# A crystal with the target surface energy among films with (10-10) faces

The aim of this search is a surface energy of 1.435 J/m² within 0.070 J/m² among 10 films with (10-10) faces. The surface energy of each candidate was calculated individually with PET-OMat-S in UPET. Each candidate's mean nearest-neighbour distance was already available from earlier calculations. I list them here.

| candidate | crystal structure | film | mean nearest-neighbour distance (Å) |
|---|---|---|---|
| LaY(10-10) | R-3m | 6.4 Å | 3.41 |
| MoN(10-10) | P6_3/mmc | 5.0 Å | 2.11 |
| Hf3As2S3(10-10) | P-62m | 6.2 Å | 2.45 |
| Co3Mo(10-10) | P6_3/mmc | 13.3 Å | 2.46 |
| RhPb(10-10) | P6/mmm | 8.2 Å | 2.77 |
| NiRuSi(10-10) | P-62m | 17.3 Å | 2.40 |
| Zr3C2N(10-10) | P6_322 | 9.7 Å | 2.22 |
| GeSn(10-10) | NiAs type | 7.1 Å | 2.90 |
| Al2Ru(10-10) | CdI2 type | 4.9 Å | 2.48 |
| AlAs(10-10) | wurtzite | 10.3 Å | 2.44 |

For films with (10-10) faces, earlier calculations show that the surface energy mostly falls as the mean nearest-neighbour distance rises: a larger mean nearest-neighbour distance usually comes with a lower surface energy. This guided my choice.

For the first candidate, GeSn(10-10), the calculation gives 0.370 J/m². The value is below the target. Moving to a smaller mean nearest-neighbour distance, I calculated NiRuSi(10-10), whose mean nearest-neighbour distance is 2.40 Å, and found 2.067 J/m². Linearly, the last two results suggest a mean nearest-neighbour distance of roughly 2.59 Å. The nearest remaining candidate, Al2Ru(10-10) (2.48 Å), gives 1.475 J/m². That is within the tolerance of the target, and I stopped the search at this crystal.